For Ga3In4Sb4As3 (Cm), the task is to tune the pressure until the mean nearest-neighbour distance is 2.570 Å, within 0.003 Å. Each setting is calculated with PBEsol in VASP 6.6.1. The setup allows runs at 0, 1.5, 3 and 4.5 GPa only, and nothing in between.

The search begins at 0 GPa, with a result of 2.596 Å. Our current value was too high. Physics helps here: pressure usually brings the atoms closer together. That fixes the side of the next setting, 3 GPa, and the run there gave 2.552 Å.

The last two runs define a straight line that crosses the target at about 1.8 GPa. At 1.5 GPa, the closest setting we can use, the result is 2.572 Å. This is within the tolerance. The search ends at 1.5 GPa, with 2.572 Å, after three runs in total.